A mean nearest-neighbour distance of 2.495 Å, within 0.001 Å, was sought for InCuSe2 (I-42d) by varying the biaxial strain in the (001) plane. All runs were performed with SevenNet-0 in SevenNet. Results can be obtained at -1.5, -0.75, 0, +0.75 and +1.5 %, and at no other settings.

The calculation at +1.5 %, the first of the series, gave 2.506 Å. The result up to this point was too high. This, together with the fact that stretching a crystal usually moves its atoms apart, led to 0 % being calculated next, and 2.498 Å was obtained.

A linear estimate from the last two runs places the target near -0.56 %. The run was made at -0.75 %, the closest setting available, and gave 2.495 Å. With this, the target was reached to within the tolerance after three runs in total.

The runs described above are listed in the following table in the order in which they were performed.

```
strain (%),mean nearest-neighbour distance (Å)
1.5,2.506
0,2.498
-0.75,2.495
```